### Finding the strain along [001] under uniaxial stress that gives Ga2HgSe4 (I-4) the wanted volume per atom

At which strain along [001] under uniaxial stress does the volume per atom of Ga2HgSe4 (I-4) reach 26.32 Å³, within 0.01 Å³? I answer this question with r2SCAN calculations in GPAW 26.7.0. For this question, I am limited to 0, +1, +2 and +3 %.

I start with a run at 0 % and obtain 26.21 Å³.

My result is too low at this point. Since stretching a crystal usually gives it more volume, the next setting should be +2 %. It gives 26.32 Å³.

That meets the tolerance, and the search is complete.